## Tuning the density of Ta2AsP (Imm2) by biaxial strain in the (001) plane

The task is to locate the biaxial strain in the (001) plane for which the density of Ta2AsP (Imm2) equals 11.840 g/cm³, with a tolerance of 0.020 g/cm³. All runs use r2SCAN in GPAW 26.7.0. Calculations are available only at -3, -2, -1 and 0 %, so the question can be answered only for these settings.

Starting at 0 %, the calculation returns 11.704 g/cm³. Given that stretching a crystal usually lowers its density, and that the present value is too low, the setting −1 % follows. Its result is 11.828 g/cm³. The result is close enough to the target value of 11.840 g/cm³, so the search ends after two runs.